# Finding the biaxial strain in the (110) plane that gives Zr2SiGeO8 (I-4) a chosen density

The goal here is to find the biaxial strain in the (110) plane at which Zr2SiGeO8 (I-4) has a density of 5.36 g/cm³, within 0.01 g/cm³. We answer this with PBE, using VASP. You may choose only among -1.5, 0, +1.5 and +3 %, since no other settings can be run.

We start at 0 %. This gives 5.46 g/cm³.

At this point the value is too high. It is known that stretching a crystal usually lowers its density, so the search moves to +3 %. The result there is 5.26 g/cm³.

From the last two runs, a linear estimate gives about +1.5 %. The run at +1.5 %, the nearest setting available, yields 5.36 g/cm³.

With this result close enough to 5.36 g/cm³, the search ends after three runs.